**SrBiSbO6 (P312): setting the band gap by changing the pressure**

For SrBiSbO6 (P312), the pressure is changed until the band gap is 3.535 eV, within 0.020 eV. All runs are done with HSEsol in the unnamed plane-wave code. Before these calculations, the structures had been relaxed with PBEsol. Only the values 0, 5, 10, 15 and 20 GPa can be sampled in the calculations.

A first run at 0 GPa yields 3.170 eV. Run one used the outermost setting, and the value came out too low. The remaining settings are all on one side. The search moved to 5 GPa. This run gave 3.327 eV. The last two runs, joined by a straight line, point to about 11.6 GPa. At 10 GPa, the nearest available setting, the result is 3.427 eV. A straight line through the last two runs reaches the target at about 15.4 GPa. The nearest available setting is 15 GPa, which gives 3.491 eV. A linear estimate from the last two runs puts the target near 18.4 GPa. The closest setting is 20 GPa. It gives 3.531 eV. The value is within the tolerance. No further runs are needed. The search took five runs.

Below is the full list of runs, in the order in which they were made.

| pressure (GPa) | band gap (eV) |
|---|---|
| 0 | 3.170 |
| 5 | 3.327 |
| 10 | 3.427 |
| 15 | 3.491 |
| 20 | 3.531 |